We need the biaxial strain in the (0001) plane that brings the density of Hf3N2 (R3m) to 13.20 g/cm³, within 0.02 g/cm³. Runs are made with MACE-MPA-0 in MACE. Results can be obtained only for -0.75, 0, +0.75 and +1.5 %.

Start at +0.75 %. Result: 13.33 g/cm³. The last result was too high. The next step follows because stretching a crystal usually lowers its density. It is +1.5 %, which gives 13.20 g/cm³. That meets the target of 13.20 g/cm³ within the tolerance. No further runs are needed.